The aim is to find the biaxial strain in the (0001) plane for which Sr2SiCO6 (R32) has a maximum zone-centre phonon frequency without LO shift of 1349 cm⁻¹, with a tolerance of 1 cm⁻¹. Each run is a calculation with PET-OMat-S in UPET. Keep in mind that runs exist for 0, +1, +2 and +3 % only.

The first run, at +2 %, gives 1336 cm⁻¹. The result is below the target. A single run does not tell us the direction, so a second one follows at +3 %, giving 1329 cm⁻¹. A linear estimate from the last two runs puts the target near +0.1 %. We use the closest available setting, 0 %, and get 1349 cm⁻¹. With this result the target of 1349 cm⁻¹ is met, and the search ends.